## Screening films with (010) faces by electron affinity

Among 15 films with (010) faces, the aim is one with an electron affinity of 3.0 eV, within 0.1 eV. Candidates are calculated one after another with PBE0@PBE in GPAW 26.7.0. Structure relaxation was done earlier, with PBE. Previous calculations provide the band gap for all candidates, as follows:

```
candidate,crystal structure,film,band gap (eV)
AlGa2InP4(010),Cm,5.9 Å,1.90
Ga3SbAsP(010),Cm,8.2 Å,2.32
LaYO3(010),P2_1/m,5.7 Å,4.64
AlIn2As2P(010),Cm,4.2 Å,3.16
SiO2(010),Pna2_1,17.8 Å,6.44
Ge2SnN4(010),P2_1/m,8.1 Å,1.82
YF3(010),Pnma,6.9 Å,10.12
ZrHfO4(010),P2_1/m,7.2 Å,6.19
BaGa2As2(010),P2_1/c,15.2 Å,1.67
Ca2ClF3(010),–,"8 Å, Cl at the surface",5.86
SnPb2SeS2(010),Cm,4.3 Å,2.74
Si2P2O(010),Cmc2_1,6.4 Å,2.55
GeSnN2(010),Ima2,7.8 Å,2.55
AlGaInAs3(010),Imm2,8.3 Å,2.39
Sr2HfO4(010),Pbam,5.2 Å,4.65
```

The choice of candidates rests on earlier results for films with (010) faces: those with a larger band gap mostly have a smaller electron affinity.

I started with Ca2ClF3(010). Its electron affinity comes out as 2.4 eV.

The result is below the target, so I took Sr2HfO4(010), with a smaller band gap of 4.65 eV. It gives 1.0 eV.

Against the rule of thumb, Sr2HfO4(010) moved the value away from the target. The band gap evidently does not decide alone. I continued from there. Since the value is too low, the next choice is BaGa2As2(010), whose band gap is smaller at 1.67 eV. The result is 3.1 eV.

This crystal is the one being sought, so the search ends after three runs.